The aim is to find the biaxial strain in the (010) plane at which the volume per atom of TaNb2W3C5 (Cm) reaches 11.26 Å³, within 0.03 Å³. Calculations with PBEsol in GPAW 26.7.0 answer this. Calculations could be carried out at -2, -1, 0, +1 and +2 % and at no other settings.

Run one is at 0 %, with a result of 11.42 Å³. The value obtained so far is too high. Since stretching a crystal usually gives it more volume, the search moves to -2 %. This run gives 11.12 Å³. A linear estimate from the last two points puts the target near -1.1 %. We run at -1 %, the closest setting available. The result is 11.27 Å³. This value meets the target of 11.26 Å³ within the tolerance. The search is complete.

The following table repeats each run from the text above in sequence.

```
strain (%)  volume per atom (Å³)
0                          11.42
-2                         11.12
-1                         11.27
```